Target: a Debye temperature of 860.92 K, within 10.00 K, from a pool of 9 crystals of space group Fdd2. Each run covers one candidate, using PET-OMat-S in UPET. Earlier calculations give the volume per atom of each candidate, listed below.

\begin{tabular}{lr}
\hline
candidate & volume per atom (Å³) \\
\hline
Eu2AlPd2 & 23.30 \\
TiAlAs & 16.00 \\
MoSiGe & 14.53 \\
Al2O3 & 8.60 \\
Ca2AlPd2 & 22.37 \\
ZrHfN2 & 11.94 \\
Nb3AsP2 & 16.73 \\
WSiGe & 14.54 \\
Au2O3 & 13.84 \\
\hline
\end{tabular}

The choice is guided by earlier results for crystals of space group Fdd2: where the volume per atom is larger, the Debye temperature is mostly lower.

We start with Nb3AsP2, which gives 489.62 K.

The value lies below the target. Next is Al2O3, whose volume per atom of 8.60 Å³ is smaller, and it gives 865.07 K.

Al2O3 meets the target with 865.07 K, after two runs.